Among 13 crystals of space group P3m1, one with a formation energy of -0.8281 eV/atom within 0.0500 eV/atom is searched for. Each candidate is calculated in turn with PBE+D3(BJ) using GPAW. Values of volume per atom already calculated for the candidates are collected in the following table.

| candidate | volume per atom (Å³) |
|---|---|
| TaSnSe2S2 | 21.480 |
| TaSbF | 18.213 |
| GaInTe2 | 32.375 |
| NbW2MoSe8 | 20.063 |
| Zn3In2O6 | 12.962 |
| TiAlO3 | 10.769 |
| VWTe2S2 | 20.112 |
| ZrWTeSe3 | 22.532 |
| PtSn2Te3SeS2 | 24.378 |
| Mo4TeSeS6 | 18.278 |
| Zn3In2Te6 | 30.545 |
| V2Pt3Se9S | 19.809 |
| ZnCdHgS3 | 23.370 |

For crystals of space group P3m1, earlier calculations indicate that the formation energy is mostly higher where the volume per atom is larger. Candidates are selected with this in mind.

For Zn3In2O6, the first candidate, the formation energy comes out as -1.4469 eV/atom. Since the value is too low, Mo4TeSeS6 is calculated next for its larger volume per atom of 18.278 Å³. The result is -0.8578 eV/atom. The crystal sought is thus identified after two runs.